Matching a desired maximum zone-centre phonon frequency without LO shift within a set of crystals that contain niobium

The question here is which of 14 crystals that contain niobium has a maximum zone-centre phonon frequency without LO shift of 647 cm⁻¹, to within 20 cm⁻¹. I calculated the maximum zone-centre phonon frequency without LO shift of the candidates one after another with PET-OMat-S, using UPET 0.3.1. The mean atomic mass of each candidate is already known and is listed in the table below.

\begin{tabular}{lrr}
\hline
candidate & structure & mean atomic mass (u) \\
\hline
TiNbAl3RhRu4 & Amm2 & 73 \\
NbAl2Ru3 & Cmmm & 75 \\
NbMnGa2 & Pmn2\_1 & 72 \\
Sr3Nb2S7 & C2/m & 56 \\
HfNb2O6 & P4\_2/mnm & 51 \\
ZrNbZn2 & Amm2 & 79 \\
Li3NbS4 & P-43m & 30 \\
TaNbN2 & P-6 & 75 \\
NbWSi & P-62m & 102 \\
Nb6W & Fmmm & 106 \\
Nb3CN2 & I4/mmm & 53 \\
Ta2NbPO10 & Pm & 46 \\
Ta3NbNi8 & P3m1 & 92 \\
HfNb2WN4 & P2/m & 76 \\
\hline
\end{tabular}

I chose candidates using a trend seen in earlier results for crystals that contain niobium: those with a higher mean atomic mass mostly have a lower maximum zone-centre phonon frequency without LO shift.

The first candidate was ZrNbZn2, for which I obtained a maximum zone-centre phonon frequency without LO shift of 248 cm⁻¹. That is too low. Moving to a lower mean atomic mass, I calculated Ta2NbPO10, whose mean atomic mass is 46 u, and found 1239 cm⁻¹. Drawing a straight line through the two most recent points, I expect the target at a mean atomic mass of roughly 66 u. I therefore calculated NbMnGa2, whose mean atomic mass of 72 u is the closest left, and obtained 252 cm⁻¹. A linear estimate from the last two results places the target near a mean atomic mass of 62 u. The nearest remaining candidate is Sr3Nb2S7, with 56 u, which gave 388 cm⁻¹. Since the result is below the target, the next candidate was HfNb2O6, with a lower mean atomic mass of 51 u. This gave 825 cm⁻¹. A straight line through the last two results puts the target at a mean atomic mass of about 53 u. Of the remaining candidates, Nb3CN2 comes closest, at 53 u, and it gave 659 cm⁻¹. This crystal is therefore the one I was looking for.